To find a crystal with a mean nearest-neighbour distance of 1.5737 Å, within 0.0300 Å, among 13 crystals of space group Fmm2, we calculate the mean nearest-neighbour distance of the candidates one by one, with rVV10 in the unnamed plane-wave code. We already know the mean atomic mass of all candidates, as follows.

```
candidate     mean atomic mass (u)
AlB2N3                        15.1
InB2P3                        38.2
GaB2N3                        22.2
Sn4TeS7                       68.9
InB2Sb3                       83.6
InB2As3                       60.2
MnCrAl2Cl4O4                  30.6
Ga2InN3                       49.4
AlN                           20.5
BP                            20.9
BAs                           42.9
AlGa2N3                       34.7
BN                            12.4
```

Among crystals of space group Fmm2, a higher mean atomic mass has mostly gone with a larger mean nearest-neighbour distance in earlier results. We use this to decide which candidate to try.

1. The search begins with InB2P3, whose mean nearest-neighbour distance turns out to be 1.9727 Å.
2. Since the value is too high, we pick a candidate with a lower mean atomic mass. That is BN, at 12.4 u, which yields 1.4525 Å.
3. A straight line through the last two results puts the target at a mean atomic mass of about 18.4 u. Of the remaining candidates, AlN comes nearest (20.5 u), and it gives 1.8159 Å.
4. Treating the last two results as lying on a straight line, we expect the target near a mean atomic mass of 15.1 u. We take AlB2N3, whose mean atomic mass of 15.1 u is closest, and get 1.5223 Å.

After four runs, the search ends without a match. Going by the results so far and the rule we used to guide the search, the crystal we want should have a mean atomic mass between 15.1 u and 20.5 u. None of the untried candidates lies in that interval. The closest result was that of AlB2N3, at 1.5223 Å.